We want the strain along [100] under uniaxial stress at which Si2GeO6 (C2) has a transverse strain of 0.223 %, with a tolerance of 0.030 %. Each run is a PBE calculation in CP2K. For this question, the set of allowed settings is fixed: -1.5, -0.75, +0.75 and +1.5 %.

The first setting tried is +0.75 %, which gives -0.113 %. At this point the result is too low. It is known that a crystal that is stretched in one direction usually shrinks across it. Applying this, the next setting is -0.75 %, and the run gives 0.205 %. The result meets the target of 0.223 % within the tolerance. The search stops here.